The maximum gap near the Fermi level across point defects in crystals that contain lead and how to locate a target value

Here we search 13 point defects in crystals that contain lead for a maximum gap near the Fermi level of 0.467 eV within 0.070 eV. We run PBEsol calculations in VASP, one candidate after the other.

The table below lists the distance to the site's neighbours of each candidate, taken from earlier calculations.

| candidate | crystal structure | defect | mean distance to neighbours (Å) |
|---|---|---|---|
| SnPbTe2 | R-3m | 14.3% Tl | 3.245 |
| Pb2SO5 | C2/m | 25% In | 2.445 |
| Nb4Co4Sn3Pb | P-43m | Al-doped, cell of 24 atoms | 2.496 |
| PbAs2O6 | P-31m | Sn-doped, cell of 27 atoms | 2.064 |
| Pb5Se4S | R-3m | Ga-doped, cell of 30 atoms | 2.849 |
| CdPbS2 | R-3m | Bi-doped, cell of 28 atoms | 2.848 |
| PbTiO3 | P4mm | 16.7% Cl | 2.406 |
| MgPbO3 | R3c | 25% Ag | 2.253 |
| MgPbSe2 | R-3m | Sb-doped, cell of 28 atoms | 2.850 |
| SiPbC2 | P-4m2 | Sb-doped, cell of 32 atoms | 2.148 |
| PbTe | rock salt | Sb-doped, cell of 32 atoms | 3.143 |
| CaPbF4 | P2_1/m | 6.25% O | 2.334 |
| Cs2PbO3 | Cmc2_1 | Sn-doped, cell of 36 atoms | 2.066 |

For point defects in crystals that contain lead, earlier results give a useful rule: the distance to the site's neighbours and the maximum gap near the Fermi level mostly move in opposite directions, so a larger distance to the site's neighbours points to a smaller maximum gap near the Fermi level. We let this guide the search.

We start with Pb2SO5 with 25% In. Its maximum gap near the Fermi level is 0.969 eV.

Too high. We therefore choose Al-doped Nb4Co4Sn3Pb, with a larger distance to the site's neighbours of 2.496 Å, and obtain 0.909 eV.

That is too high, so we turn to a crystal with a larger distance to the site's neighbours: Bi-doped CdPbS2, with 2.848 Å. It gives 0.729 eV.

The result is above the target, so the next candidate should have a larger distance to the site's neighbours. We take Sb-doped MgPbSe2, whose distance to the site's neighbours is 2.850 Å, and get 0.426 eV.

This crystal meets the target of 0.467 eV within the tolerance, so it is the one we were looking for. The search took four runs.